# Share of Rh replaced by Ni as a means of setting the volume per atom of Rh3Te4 (C2/m)

The question addressed here is what share of Rh replaced by Ni gives Rh3Te4 (C2/m) a volume per atom of 19.60 Å³, allowing a deviation of 0.09 Å³. It is answered by calculations with PBEsol in VASP. Runs can be carried out at 0, 33.3, 66.7 and 100 % and at no other settings.

Starting at 0 %, the calculation returns 21.42 Å³. The value from the first run, taken at an end of the range, was too high. Since the search cannot go further in that direction, it proceeds to 33.3 %, where the value is 20.89 Å³. The last step went in the right direction but not far enough, so the next run is at 66.7 %, which gives 20.26 Å³.

Moving in the same direction, the search continues at 100 %, as the previous step fell short. The result is 19.59 Å³. This value meets the target within the tolerance, and the search is therefore complete. By interpolation between the calculated points, the value 19.60 Å³ corresponds to approximately 99.5 %.

The complete set of runs, in the order in which they were made, is given in the following table.

| share replaced (%) | volume per atom (Å³) |
|---|---|
| 0 | 21.42 |
| 33.3 | 20.89 |
| 66.7 | 20.26 |
| 100 | 19.59 |